**Control of the change in volume per atom of LaInSb (I4_1md) through the pressure**

To find the pressure that gives LaInSb (I4_1md) a change in volume per atom of -2.143 % within 0.200 %, I ran a series of SevenNet-l3i5 calculations with SevenNet. I could run the calculations only at the following settings: 0.5, 1, 1.5 and 2 GPa.

A first run at 2 GPa resulted in -6.113 %. Since the first result, taken at the outermost setting, was too low, only one direction was left to explore. The next run used 1.5 GPa and returned -4.871 %. According to a linear estimate, the target lies at about 0.40 GPa. The run at 0.5 GPa, as close to this as the settings allow, gave -2.022 %. Since this value lies within the tolerance, no further runs were needed, and the search took three runs in total.

The complete sequence of runs is given below.

```
pressure (GPa)  change in volume (%)
2                             -6.113
1.5                           -4.871
0.5                           -2.022
```